Among 11 crystals of space group Fm-3m that contain oxygen, one with a density of 8.047 g/cm³, within 0.100 g/cm³, is wanted. The calculations are done with rSCAN in VASP, candidate by candidate.

The following table shows the known mean atomic mass of each candidate.

```
candidate	mean atomic mass (u)
BaSrZr2O6	50.34
NaLaSn2O6	49.53
Ca2ZrSnO6	38.61
NaLaHf2O6	61.49
Ba2NaIO6	52.05
BaSrHf2O6	67.79
ZrSnPb2O6	72.03
K2NbVO6	31.80
Sr2TiSnO6	43.78
Ba2NaClO6	42.91
NaLaTi2O6	35.36
```

For crystals of space group Fm-3m that contain oxygen, a higher mean atomic mass has mostly gone together with a higher density in earlier results, and this helps us decide which candidate to try.

We begin with BaSrZr2O6. Its density comes out as 5.751 g/cm³.

Since the result is below the target, we look for a higher mean atomic mass. ZrSnPb2O6, at 72.03 u, gives 8.585 g/cm³.

Drawing a straight line through the previous two points, the target should be near a mean atomic mass of 67.91 u. The nearest remaining candidate is BaSrHf2O6, at 67.79 u, which gives 7.988 g/cm³.

The search ends here, as this crystal matches what we were looking for.